The question was which of 9 crystals of three elements has a band gap of 0.8 eV, within 0.1 eV. We calculated the band gap for one candidate at a time with PBE in GPAW. We did not relax the structures again. They had been relaxed earlier with LDA. The candidates and their already known mean atomic masses were as follows.

| candidate | structure | mean atomic mass (u) |
|---|---|---|
| YTaO4 | I-4m2 | 56 |
| NaNbO3 | cubic perovskite | 33 |
| KHF2 | I4/mcm | 20 |
| CuSbBr4 | P2/m | 84 |
| Au2HgSn | P-6m2 | 178 |
| Ga3AsP2 | P3m1 | 58 |
| ZrGeO4 | I-4m2 | 38 |
| CdHg3Te4 | Pm-3m | 153 |
| GaFe2As | P2_1 | 64 |

We used a trend from earlier results for crystals of three elements: those with a higher mean atomic mass mostly have a smaller band gap.

The search began with YTaO4. Its band gap was 2.7 eV. Too high. The next candidate, CuSbBr4, had a higher mean atomic mass of 84 u and came out at 0.8 eV. This was the crystal we were looking for, so the search ended after two runs.